The question is which of 11 bismuth-doped crystals has a substitution energy equal to 4.9 eV to within 0.2 eV. Candidates are calculated one after another with LDA, using CP2K.

Table: change in volume per atom of each candidate, taken from earlier calculations.

\begin{tabular}{lrrr}
\hline
candidate & crystal structure & defect & change in volume (\%) \\
\hline
MgSnAsP & I2\_12\_12\_1 & Bi-doped, cell of 32 atoms & 1.3 \\
TiS2 & CdI2 type & Bi-doped, +1\% biaxial strain in the (0001) plane, cell of 27 atoms & 0.4 \\
SiGe2Pb & R3m & Bi-doped, cell of 28 atoms & 1.0 \\
ZnTe & wurtzite & Bi-doped, cell of 36 atoms & 3.2 \\
SiGe & zinc blende & Bi-doped, cell of 32 atoms & 2.2 \\
GeSiC2 & P-4m2 & Bi-doped, cell of 32 atoms & 3.0 \\
Ge4Sb2Te7 & R-3m & Bi-doped, cell of 52 atoms & -0.6 \\
Si2Ge2SnC & P3m1 & Bi-doped, cell of 24 atoms & 2.9 \\
Si9Ge & R3m & Bi-doped, cell of 40 atoms & 1.4 \\
MgPb2 & P-6m2 & Bi-doped, cell of 24 atoms & 0.5 \\
Se & P3\_121 & Bi-doped, −2.25\% biaxial strain in the (0001) plane, cell of 27 atoms & 0.3 \\
\hline
\end{tabular}

The choice is guided by earlier results for bismuth-doped crystals: in these, the substitution energy is mostly higher where the change in volume per atom is larger.

For Bi-doped Se, the first crystal calculated, the substitution energy comes out as 0.0 eV. Below target. Selecting a larger change in volume per atom: Bi-doped GeSiC2, change in volume per atom 3.0 %, result 4.9 eV. This crystal meets the criterion, which concludes the search.